An elastic constant C12 of 121 GPa, within 3 GPa, is to be found among 11 crystals that contain bismuth. Calculations with PET-OMat-S+D3(BJ) in UPET are carried out for one candidate at a time. Values of the volume per atom are available from earlier calculations for all candidates and are summarised in the following table.

| candidate | volume per atom (Å³) |
|---|---|
| Bi2Sb2Se3S3 (R3m) | 26.1 |
| MnBi2Te2Se2 (R-3m) | 28.4 |
| Be2BiI (P3m1) | 25.2 |
| InBi3Te3Se3 (R3m) | 30.0 |
| Bi2S2O (P4/nmm) | 21.6 |
| CaMg2BiP (P3m1) | 24.8 |
| Ca3BiCl3 (Pm-3m) | 30.4 |
| Ca2BiI (P3m1) | 39.0 |
| Mg3Bi2 (P-3m1) | 27.2 |
| MnBiSbTe4 (R3m) | 30.0 |
| NbRuBi (half-Heusler) | 20.4 |

The choice is guided by a trend seen in earlier results for crystals that contain bismuth: among them, a larger volume per atom mostly goes with a lower elastic constant C12.

1. The first candidate is Ca3BiCl3, for which an elastic constant C12 of 8 GPa is obtained.
2. To raise the result, a crystal with a smaller volume per atom is required, and NbRuBi, with 20.4 Å³, is selected. It gives 120 GPa.

The target of 121 GPa is met within the tolerance, and the search among the crystals ends here.